The task: find the share of O replaced by Si at which La2O3 (P-3m1) has a lattice parameter c of 6.288 Å, to within 0.050 Å. We compute with r2SCAN in VASP 6.6.1. Only 0, 5.56, 11.11 and 16.67 % are available as settings for the runs.

A first run at 0 % returns 6.120 Å. We start at the end of the available settings, and the value comes out too low. The remaining settings all lie on one side, so we take 11.11 % next and find 6.512 Å. A linear estimate puts the target at about 4.8 %. The closest available setting is 5.56 %, which yields 6.292 Å. The result meets the target 6.288 Å within the tolerance, and we stop here after three runs.